To find the biaxial strain in the (001) plane that brings the density of CoNi3 (Cu3Au type) to 9.410 g/cm³ (within 0.009 g/cm³), I ran a series of SOGGA calculations with VASP. The settings available are 0, +0.8, +1.6 and +2.4 %. No other values can be run.

The run at +1.6 % is the starting point, and it yields 9.356 g/cm³. At this point the result is too low. The physics helps here: stretching a crystal usually lowers its density. So +0.8 % is the sensible next step, and it returns 9.415 g/cm³. That is within the tolerance, so the search stops here. Between the runs, 9.410 g/cm³ itself would be hit at around +0.868 %.